## Finding a crystal with a given basal-plane thermal expansion coefficient at 300 K among crystals of space group P-4m2

Goal: a basal-plane thermal expansion coefficient at 300 K of 6.0 ×10⁻⁶/K, within 0.2 ×10⁻⁶/K. Candidates: 10 crystals of space group P-4m2. Method: PET-OMAD-S in UPET, one candidate per run. Earlier calculations give the formation energy of each candidate. The table lists them.

\begin{tabular}{lr}
\hline
candidate & formation energy (eV/atom) \\
\hline
ZnBeS2 & -0.946 \\
SiGe3 & 0.009 \\
B2AsN & 0.003 \\
GaBSb2 & 0.245 \\
B2PN & -0.382 \\
Ga2SbAs & -0.195 \\
Si2GeSn & 0.103 \\
GeSiC2 & 0.059 \\
AlBN2 & -1.093 \\
InBN2 & -0.099 \\
\hline
\end{tabular}

For crystals of space group P-4m2, those with a higher formation energy mostly have a smaller basal-plane thermal expansion coefficient at 300 K. This guides the choice. B2PN is calculated first. Its basal-plane thermal expansion coefficient at 300 K is 5.4 ×10⁻⁶/K. That is too low. So a crystal with a lower formation energy is next: ZnBeS2, with −0.946 eV/atom. It gives 6.0 ×10⁻⁶/K. This is the crystal we were looking for.